We want to find the biaxial strain in the (0001) plane at which Se (P3_221) has a density of 5.18 g/cm³, give or take 0.01 g/cm³. To get there, we run PBE+D3(BJ) in VASP. We can only run it at 0, +0.8, +1.6 and +2.4 %, so those are the settings to pick from.

The first run, at 0 %, gives 5.37 g/cm³.

So far the result is too high. The physics helps here: stretching a crystal usually lowers its density. Following that, we pick +1.6 %, which comes out at 5.25 g/cm³.

If you draw a straight line through the last two points, it reaches the target near +2.53 %. So we go to +2.4 %, the closest available, and get 5.18 g/cm³.

This is close enough to 5.18 g/cm³, within the tolerance, so the search is done after three runs.